### Screening films with (001) faces that contain antimony by ionisation energy

There are 10 films with (001) faces that contain antimony to choose from. We want one whose ionisation energy is 3.9 eV, within 0.1 eV, and we calculate one candidate at a time with PBEsol in the unnamed plane-wave code.

Earlier calculations provide a useful starting point. The table lists the mean nearest-neighbour distance of every candidate.

```
candidate,crystal structure,film,mean nearest-neighbour distance (Å)
FeSbTe(001),P2_1/c,17.6 Å,2.472
Rh4SbAs3Te4(001),–,"12 Å, Sb at the surface",2.494
PtSbAs(001),P2_13,6.2 Å,2.483
NaSb(001),P2_1/c,11.0 Å,3.022
LaSbO4(001),Pbcn,7.7 Å,2.009
ZnSb(001),Pbca,8.1 Å,2.582
Na3SbSe4(001),I-43m,7.4 Å,2.678
InSb(001),Pa-3,7.9 Å,2.793
Li9Bi2Sb(001),Immm,14.0 Å,2.762
KNa2SbS4(001),I-42m,7.8 Å,2.578
```

Earlier results for films with (001) faces that contain antimony show that those with a larger mean nearest-neighbour distance mostly have a lower ionisation energy. We use this to guide the choice.

The first candidate is Rh4SbAs3Te4(001), which gives 4.8 eV.

That is too high, so next we pick a crystal with a larger mean nearest-neighbour distance: Li9Bi2Sb(001), at 2.762 Å. It gives 3.9 eV.

The result lies within the tolerance, so we have found the crystal we wanted after two runs.